Which of 11 crystals that contain magnesium has a Young's modulus of 78 GPa, within 5 GPa? We calculate the Young's modulus one candidate at a time with PBEsol in the unnamed plane-wave code.

For each candidate, we already know the mean nearest-neighbour distance from previous calculations. The table collects these values.

\begin{tabular}{lrr}
\hline
candidate & structure & mean nearest-neighbour distance (Å) \\
\hline
Mg2Sc6C & Fm-3m & 2.455 \\
MgCd3Te2Se2 & P3m1 & 2.687 \\
MgBe7C4 & P-43m & 1.912 \\
MgZnSn2O6 & R3 & 2.035 \\
CaMg2ZnCd2Se6 & Cm & 2.556 \\
MgSb2O6 & C2/m & 1.943 \\
Mg3TeSeS & P3m1 & 2.561 \\
MgSiAsP & I2\_12\_12\_1 & 2.355 \\
MgZn4S3O2 & Imm2 & 2.082 \\
MgZn3O4 & P-43m & 1.969 \\
MgCoO2 & Pmn2\_1 & 1.928 \\
\hline
\end{tabular}

We choose candidates using a trend from earlier results for crystals that contain magnesium: where the mean nearest-neighbour distance is larger, the Young's modulus is mostly lower.

First comes MgBe7C4, with a result of 346 GPa.

This is too high, so we move to a crystal with a larger mean nearest-neighbour distance: MgCd3Te2Se2, with 2.687 Å. It gives 36 GPa.

A straight line through the last two results puts the target at a mean nearest-neighbour distance of about 2.582 Å. Of the crystals left, Mg3TeSeS comes nearest, with 2.561 Å. It gives 38 GPa.

This is too low, so we move to a crystal with a smaller mean nearest-neighbour distance: Mg2Sc6C, with 2.455 Å. It gives 72 GPa.

Fitting a straight line to the last two results gives about 2.436 Å for the mean nearest-neighbour distance. The closest candidate left is MgSiAsP (2.355 Å), which yields 77 GPa.

This crystal meets the target of 78 GPa, so the search ends after five runs.